For SiGe (C2/m), the task is to find the biaxial strain in the (100) plane at which the density comes to 3.90 g/cm³, give or take 0.01 g/cm³. The runs were done with PET-OMat-S in UPET. Keep in mind that we can only run the calculations at -1.5, -0.75, 0, +0.75 and +1.5 %, so the answer has to be one of those settings.

I started at 0 %, which gives 3.81 g/cm³. The current result is too low, and stretching a crystal usually lowers its density. Putting those two together, the next setting to try was -1.5 %. It gave 3.90 g/cm³. That is close enough to 3.90 g/cm³, so no further runs were needed.